The task is to find, among 10 crystals that contain antimony, a crystal whose minimum direct gap is 0.42 eV to within 0.10 eV. Candidates are computed one by one with rSCAN in VASP. Structural relaxation was carried out earlier with PBEsol and not repeated for these calculations.

As a guide, the following table lists the mean atomic mass of each candidate, which is known beforehand.

\begin{tabular}{lr}
\hline
candidate & mean atomic mass (u) \\
\hline
AlSb (zinc blende) & 74.4 \\
Sc2GeSnSb2S8 (C222) & 55.8 \\
ScNiSb (half-Heusler) & 75.1 \\
SrPbSb4O12 (P-31m) & 54.1 \\
In3SbO6 (R3) & 56.2 \\
CaZnCdSb2 (P3m1) & 92.3 \\
AlSb (wurtzite) & 74.4 \\
BiSbSe3 (Cc) & 113.5 \\
B2SbAs (R3m) & 54.6 \\
Y3SbO6 (R3) & 48.4 \\
\hline
\end{tabular}

For crystals that contain antimony, previous results suggest that the minimum direct gap is mostly smaller where the mean atomic mass is higher. The choice is guided by this. We start with In3SbO6, whose minimum direct gap comes out as 1.98 eV. That is too high, so next we take a crystal with a higher mean atomic mass: CaZnCdSb2, whose mean atomic mass is 92.3 u. It gives 0.36 eV. This result is within the tolerance of the target value, so the search stops, having needed two runs.